Runs with vdW-DF-cx in SIESTA were used to locate the strain along [111] under uniaxial stress at which the volume per atom of GaAs (zinc blende) equals 23.756 Å³ to within 0.020 Å³. Calculations can only be done at -1, 0, +1 and +2 %.

The first run is at 0 % and gives 23.614 Å³. So far the value is too low. The next setting follows from the fact that stretching a crystal usually gives it more volume, which points to +1 %. Its result is 23.754 Å³. With this result inside the tolerance, the search is complete after two runs.